### AlAs (zinc blende): finding the right thickness of a film with (110) faces for a target ionisation energy

This search looks for the thickness of a film with (110) faces that brings the ionisation energy of AlAs (zinc blende) to 5.313 eV (tolerance 0.001 eV). Calculations use PBE in VASP. The available settings are limited to 4.1, 10.1, 16.2 and 22.3 Å, and the answer must be sought among these.

First run at 10.1 Å: 5.320 eV. Above target. A second run at 4.1 Å should show the direction. It gives 5.631 eV. The last step went the wrong way, so next is 16.2 Å, on the other side. It gives 5.316 eV. Still not there, though the direction is right. At 22.3 Å we get 5.313 eV. That is within the tolerance, so the search stops here after four runs.